### Searching crystals of four elements for a target band gap

The question here is which of 11 crystals of four elements has a band gap of 2.331 eV, within 0.200 eV, with the band gap calculated for one candidate at a time at the HSE06 level in VASP 6.6.1. The geometries entering these calculations stem from an earlier relaxation with PBEsol. Each candidate's mean atomic mass, known from the outset, is collected in the table that follows.

| candidate | structure | mean atomic mass (u) |
|---|---|---|
| MgCdSnO3 | P3m1 | 51 |
| InBSbN | R3m | 65 |
| NaCu3Ag2Cl6 | P31m | 54 |
| Mg4TeSe2S | I-42m | 52 |
| LaCN2Cl | P2_1/m | 43 |
| ScInCu2O4 | C2/m | 44 |
| W2TeS6O3 | Cmmm | 61 |
| MgZnCd2Te4 | Cm | 103 |
| Li2AuAsS4 | P-42m | 52 |
| Ge2BiSbTe5 | Cm | 124 |
| Sr2PtTeO6 | C2/m | 59 |

Among crystals of four elements, earlier results indicate that a higher mean atomic mass mostly goes together with a smaller band gap, which served as a guide in selecting the next candidate.

Beginning with LaCN2Cl, one obtains a band gap of 4.747 eV.

Too high a result leads next to InBSbN, whose mean atomic mass of 65 u is higher, and the calculation gives 0.000 eV.

Joining the last two results by a straight line suggests a mean atomic mass near 54 u. The nearest remaining candidate is NaCu3Ag2Cl6, with 54 u, for which the result is 2.350 eV.

As this result meets the target within the tolerance, this crystal is the one being looked for, and the search was complete after three runs.